### Search among films that contain hydrogen for a target ionisation energy

To identify which of 11 films that contain hydrogen had an ionisation energy of 2.84 eV within 0.10 eV, the candidates were calculated individually with PBEsol in GPAW.

Values of the band gap for each candidate were available from earlier calculations and are listed in the following table.

| candidate | crystal structure | film | band gap (eV) |
|---|---|---|---|
| Sr2MgH6(10-10) | P-3m1 | 14.1 Å | 1.624 |
| NaBH4(001) | P4_2/nmc | 5.8 Å | 5.829 |
| NaAgH2F4(010) | C2/m | 8.8 Å | 2.661 |
| BaHCl(100) | P4/nmm | 10.9 Å | 3.299 |
| Na2HCl(11-20) | R-3m | 7.4 Å | 3.322 |
| Mg2OsH6(111) | Fm-3m | 3.8 Å | 3.794 |
| K2MgH2F2(001) | I4/mmm | 19.9 Å | 3.581 |
| K2PtH4(100) | I4/mmm | 11.3 Å | 2.532 |
| CuH(10-10) | wurtzite | 7.3 Å | 0.335 |
| CsBiHF5(11-20) | – | 8 Å, H at the surface | 3.864 |
| NaLi2H3(10-10) | P-3m1 | 5.3 Å | 2.497 |

The choice of candidates was guided by earlier results for films that contain hydrogen, in which the ionisation energy was mostly higher where the band gap was larger.

1. The search began with NaBH4(001), which gave an ionisation energy of 6.74 eV.
2. The value lay above the target, so the search moved to a smaller band gap. For Sr2MgH6(10-10), with 1.624 eV, the calculation gave 2.80 eV.

The value agreed with the target of 2.84 eV, so this crystal was taken as the one sought.